Films that contain indium screened for a given ionisation energy

The task was to find which of 10 films that contain indium had an ionisation energy of 4.65 eV, within 0.04 eV. The ionisation energy was calculated with HSE06 in VASP for one candidate at a time. The calculations started from crystal structures that had been relaxed with PBEsol. Before the search began, we collected the band gap of each candidate from earlier calculations, as shown in the table.

| candidate | crystal structure | film | band gap (eV) |
|---|---|---|---|
| AlInSi2O7(001) | – | 9 Å, In at the surface | 3.532 |
| InCl(001) | – | 9 Å, In at the surface | 2.278 |
| Sc2InCu3O6(11-20) | – | 10 Å, In at the surface | 2.038 |
| In3As2P(11-20) | P3m1 | 4.3 Å | 2.256 |
| ScInN2(010) | C2/m | 8.1 Å | 0.588 |
| InSb(10-10) | wurtzite | 15.9 Å | 1.032 |
| Ga2InAs2P(11-20) | P3m1 | 4.0 Å | 2.394 |
| InCuSe2(110) | I-42d | 4.1 Å | 2.152 |
| AlInP2(11-20) | P3m1 | 8.0 Å | 2.457 |
| Al2Ga2InP5(100) | I-4m2 | 5.9 Å | 0.810 |

Previous results for films that contain indium pointed to a higher ionisation energy in those with a larger band gap, and this served as the guide for the search.

Ga2InAs2P(11-20) was taken first, and its ionisation energy came out at 5.73 eV. The result was above the target, and we moved to a smaller band gap with ScInN2(010) (0.588 eV), which gave 4.65 eV. This was the crystal in question, found after two runs.